The task is to find, among 9 crystals of space group P-3m1, one with a band gap of 2.86 eV to within 0.10 eV. Candidates are calculated one by one with PBE in VASP.

The formation energy of each candidate is known from earlier calculations and is listed below.

```
candidate	formation energy (eV/atom)
Cu2HgSiO4	-0.57
Al2GaInSe6	-0.54
Mg3As2	-0.61
HfAl2PbO6	-2.55
BaAu2SnO4	-1.01
NaAu3O2	-0.26
Sr3Nb2ZnO9	-2.75
Al6Ni3Ag	-0.44
K2BaS2	-1.43
```

Earlier results for crystals of space group P-3m1 show that those with a higher formation energy mostly have a smaller band gap. This guides the choice of candidate.

The first candidate is Mg3As2, with a band gap of 0.85 eV.

The value lies below the target, so HfAl2PbO6, whose formation energy of -2.55 eV/atom is lower, is calculated next, giving 1.25 eV.

With the result below the target, Sr3Nb2ZnO9 follows, having a formation energy of -2.75 eV/atom, which is lower. Its result is 2.86 eV.

As the value meets the target of 2.86 eV within the tolerance, the search ends with this crystal.